Band gap of KBe2BO3F2 (R32) as a function of biaxial strain in the (0001) plane

Target: a band gap of 5.661 eV (within 0.006 eV) for KBe2BO3F2 (R32). The biaxial strain in the (0001) plane is varied and each setting is calculated with LDA in GPAW. Before these calculations, all structures had been relaxed with PBE. Calculations are available only at -2.25, -1.5, -0.75 and 0 %.

A first calculation at −1.5 % yields 5.618 eV. Since the result falls short of the target and a single run cannot show the direction, 0 % is tried next. The result is 5.687 eV. A straight line through the last two runs reaches the target at about −0.57 %. The nearest available setting, −0.75 %, gives 5.659 eV. The result lies within the tolerance, and the search stops here.

The table that follows lists each run described above, in order.

| strain (%) | band gap (eV) |
|---|---|
| −1.5 | 5.618 |
| 0 | 5.687 |
| −0.75 | 5.659 |